We look for the biaxial strain in the (100) plane at which NiWO4 (P2/c) has a mean nearest-neighbour distance of 1.8778 Å, within 0.0006 Å. All runs use PBEsol in VASP 6.6.1. Runs are possible only at -3, -2, -1 and 0 %.

We start at 0 % and obtain 1.8850 Å. It is known that stretching a crystal usually moves its atoms apart. With the value too high, the next setting is −1 %, and it gives 1.8818 Å. A linear estimate from the last two runs puts the target near −2.2 %. We run at −2 %, the closest available setting, and get 1.8788 Å. Right direction, too short a step. We continue to −3 % and get 1.8760 Å. The search ends without a match. Between the neighbouring settings −3 % and −2 % the result crosses 1.8778 Å, but neither falls within tolerance. −2 % comes closest, with 1.8788 Å, and a straight line between the two gives about −2.4 %.